### A target minimum direct gap: choosing among crystals of four elements

Suppose we need a minimum direct gap of 1.0 eV, within 0.1 eV, and have 11 crystals of four elements to choose from. Using mBJ in VASP, we calculate the minimum direct gap of one candidate after another. The crystal structures were relaxed beforehand with another method, PBE. For guidance we use the mean atomic mass, which is known for all candidates:

\begin{tabular}{lr}
\hline
candidate & mean atomic mass (u) \\
\hline
Zr2HfSiO8 (Cmm2) & 43.08 \\
ZrSiN2O (Cc) & 32.66 \\
LiHf2BiO6 (P4/mmm) & 66.89 \\
ZnSnAsP (I2\_12\_12\_1) & 72.50 \\
Ti2SnPb3O9 (P-3m1) & 65.34 \\
AlGaInAs3 (Cm) & 72.72 \\
KLaTi2O6 (Amm2) & 36.97 \\
VGaSi2O8 (I-4m2) & 25.40 \\
Cd2HgSeS2 (P3m1) & 94.75 \\
CsAsH2O4 (P2\_1/m) & 34.23 \\
Al2GaIn2P5 (Cm) & 50.82 \\
\hline
\end{tabular}

For crystals of four elements, earlier results suggest that the minimum direct gap is mostly smaller when the mean atomic mass is higher. We let this guide the search.

First comes Al2GaIn2P5: 2.4 eV. This lies above the target. A crystal with a higher mean atomic mass comes next, namely ZnSnAsP (72.50 u), and the result is 1.0 eV. That matches 1.0 eV closely enough, and we have found our crystal.